Selecting a crystal by band gap from among crystals of three elements

Target: a band gap of 1.03 eV, within 0.03 eV, among 10 crystals of three elements. Candidates are calculated sequentially with G0W0@PBEsol in VASP. Before these calculations, all structures had been relaxed with rVV10.

The table below gives the known mean atomic mass of every candidate.

| candidate | structure | mean atomic mass (u) |
|---|---|---|
| Sn2SeS | Pmc2_1 | 87.1 |
| PTeS2 | P1 | 55.7 |
| GeSnC2 | P-6m2 | 53.8 |
| AlBP2 | P-6m2 | 24.9 |
| Ge2Sb2Te5 | P-3m1 | 114.1 |
| GePbSe2 | Pmc2_1 | 109.4 |
| Ge2SeS | Pmc2_1 | 64.1 |
| W2Te3Se | P3m1 | 138.2 |
| GeSnSe2 | Pmn2_1 | 87.3 |
| Ga4TeSe3 | Pm | 80.4 |

In earlier results for crystals of three elements, crystals whose mean atomic mass is higher mostly have a band gap that is smaller. This trend steers the search.

For the first candidate, GeSnSe2, the result is 0.83 eV. The last result is short of the target, so the search moves to Ge2SeS, which has a lower mean atomic mass (64.1 u). It returns 1.44 eV. From the last two results, a linear estimate places the target at about 79.7 u in mean atomic mass. Among those left, Ga4TeSe3 is nearest, with 80.4 u, and returns 1.02 eV. The value is close enough to 1.03 eV, so this is the crystal required.